**Finding the pressure at which GaInSb2 (R3m) reaches a target volume per atom**

At what pressure is the volume per atom of GaInSb2 (R3m) 30.997 Å³, to within 0.100 Å³? We find out with PBEsol calculations in VASP. Runs are possible only at 0, 1, 2 and 4 GPa.

The first run, at 0 GPa, gives 31.602 Å³.

The current result is too high. It is known that pressure lowers the volume per atom. This points to 1 GPa, which gives 30.955 Å³.

The value falls within the tolerance. No further run is needed.

To reach 30.997 Å³ exactly, interpolation suggests a setting of about 0.94 GPa.